Our aim was to tune the biaxial strain in the (100) plane until the volume per atom of CoNiSi4 (Pmmn) came within 0.05 Å³ of 13.01 Å³. All runs were done in VASP with PBEsol. The calculations could be done at -3, -1.5, 0, +1.5 and +3 % only.

We started at 0 % and got 12.65 Å³. Since stretching a crystal usually gives it more volume and our value was too low, it made sense to try +3 % next. That run gave 13.09 Å³. The target lies between the results at 0 % and +3 %, so we tried +1.5 %, which lies between them. It gives 12.86 Å³. In the end no setting worked. The settings +1.5 % and +3 % are neighbours, and 13.01 Å³ falls between their results, yet both miss the tolerance. The nearest is +3 %, giving 13.09 Å³, and a linear interpolation puts the target at roughly +2.5 %.